The task is to find the biaxial strain in the (001) plane that gives Si2SnO6 (C2) a strain normal to the plane of 0.230 %, to within 0.060 %. The runs use PET-OMAD-S in UPET. Calculations are available only at the following settings: -1.5, -0.75, +0.75 and +1.5 %.

Starting at −1.5 %, the run gives 0.514 %. The value so far is too high. Since a crystal that is stretched in a plane usually gets thinner across it, the next run moves to +0.75 %, which gives −0.339 %. From the last two runs, a linear estimate gives about −0.75 %. The closest available setting, −0.75 %, yields 0.229 %. With this value inside the tolerance, no further runs are needed.